Search over share of Au replaced by Cd for a target lattice parameter b in Au2P3 (C2/m)

We search for the share of Au replaced by Cd at which the lattice parameter b of Au2P3 (C2/m) reaches 14.54 Å within 0.03 Å, using PBEsol calculations in GPAW. The available settings are limited to 0, 25, 50, 75 and 100 %.

A first run at 100 % gives a value of 15.13 Å. Because the first run already sits at the end of the available range and its result is too high, the search continues on the one remaining side with 75 %, which yields 14.97 Å. From a straight line through the two most recent runs, the target lies at roughly 8 %. At 0 %, the closest available setting, we find 14.53 Å. This satisfies the tolerance, and the search concludes.